To find a work function of 4.648 eV within 0.020 eV among 9 films with (100) faces, we calculated the candidates one at a time with PBEsol in VASP.

Earlier calculations have already provided the mean nearest-neighbour distance for all candidates. They are:

\begin{tabular}{lrrr}
\hline
candidate & crystal structure & film & mean nearest-neighbour distance (Å) \\
\hline
Al2InAg3(100) & – & 7 Å, Al at the surface & 2.82 \\
GaSb(100) & I-4m2 & 5.4 Å & 2.88 \\
BaSrBi(100) & I4/mmm & 10.2 Å & 3.42 \\
TlNi2S2(100) & I4/mmm & 7.4 Å & 2.36 \\
NbSiAs(100) & – & 10 Å, As at the surface & 2.56 \\
NiCu2Sn(100) & Pmn2\_1 & 4.3 Å & 2.51 \\
TiGaSb(100) & Fdd2 & 5.3 Å & 2.60 \\
BaNi2AsP(100) & I4mm & 4.0 Å & 2.35 \\
NaPd3(100) & I4/mmm & 5.9 Å & 2.68 \\
\hline
\end{tabular}

For films with (100) faces, earlier results point to a rule: a larger mean nearest-neighbour distance usually means a smaller work function. That guides the choice of candidates.

The first candidate is BaSrBi(100), with a work function of 2.371 eV.

Too low. We move to a smaller mean nearest-neighbour distance and try TlNi2S2(100) (2.36 Å), which gives 4.636 eV.

This is the crystal the search was after, found after two runs.